# Strain along the line at right angles to a shortest lattice vector under uniaxial stress as a handle on the ionisation energy of GaTe (single layer)

What we want is the strain along the line at right angles to a shortest lattice vector under uniaxial stress at which GaTe (single layer) has an ionisation energy of 5.248 eV, give or take 0.010 eV. To find it, we run HSE06@PBE calculations in GPAW. Before any of these calculations, the crystal structures had been relaxed with PBEsol, which is another method. The runs available to us cover 0, +1, +2 and +4 %, and nothing in between.

We start at +1 % and get 5.310 eV. That's too high, and from one run we can't tell which way to move, so the next run is at +2 %. It gives 5.370 eV. A straight line through the last two runs hits the target at about 0.0 %. The nearest available setting is 0 %, and there we get 5.251 eV. Here the result is inside the tolerance, and the search is done after three runs.